The task is set for AgBr (zinc blende). At which share of Ag replaced by Cu does its lattice parameter a come to 5.791 Å, within 0.030 Å? Calculations with r2SCAN+D4 in the unnamed plane-wave code are used to answer this. Only the settings 0, 25, 75 and 100 % are available for runs.

The first run is made at 0 %. It gives 6.211 Å.

Too high a value was returned by the first run. That run had been made at an extreme setting. For this reason the remaining candidates all lie on one side, and 25 % is taken next. The result is 6.060 Å.

The last two runs are joined by a straight line. It meets the target at about 70 %. At 75 %, the nearest setting, 5.770 Å is found.

This is within the tolerance, and the search ends.